This search concerns InAlN2 (P3m1) and its phonon-limited electron mobility at 300 K in the strained plane. The target is 744.93 cm²/(V s), with a tolerance of 10.00 cm²/(V s). The setting to vary is the biaxial strain in the (10-10) plane, and the runs use PBEsol in Quantum ESPRESSO 7.5. The mobility also draws on other calculations: HSE06 bands from VASP, and GGA electron–phonon couplings from Quantum ESPRESSO. Calculations are available only at -3.6, -2.4, -1.2 and 0 %.

A first calculation at 0 % yields 928.47 cm²/(V s). With the starting setting at the edge of what is available and its result above the target, the search can only proceed in one direction. It moves to -2.4 %, where the calculation returns 751.85 cm²/(V s). That meets the target of 744.93 cm²/(V s). No further runs are needed.